I wanted to find the pressure at which AlRh (CsCl type) has a volume per atom of 12.334 Å³, give or take 0.030 Å³, and used LDA in Quantum ESPRESSO to get there. Keep in mind that I can only compute at 0, 2.5, 5, 7.5 and 10 GPa.

My first run was at 0 GPa, which gives 12.844 Å³. So far the value is too high. We know that pressure lowers the volume per atom, so the next setting I tried was 2.5 GPa. It gave 12.707 Å³. A straight line through the last two runs reaches the target at about 9.3 GPa. The nearest setting I can use is 10 GPa, which gives 12.336 Å³. Since this is within the tolerance, I ended the search here.